**Finding the share of Co replaced by Mn that gives CoB (Pnma) a target maximum atomic spin moment**

Which share of Co replaced by Mn gives CoB (Pnma) a maximum atomic spin moment of 1.483 μB, to within 0.020 μB? Runs with PBEsol in the unnamed plane-wave code settle the question. You can run the calculation only at 25, 50, 75 and 100 %.

At 75 %, the first calculation yields 1.660 μB.

This lies too high. To learn which way the value moves, a second run at 25 % follows, giving 1.196 μB.

Drawing a straight line through the last two results puts the target near 56 %. The run at 50 %, the nearest setting, gives 1.491 μB.

The value is within the tolerance, and the search ends after three runs.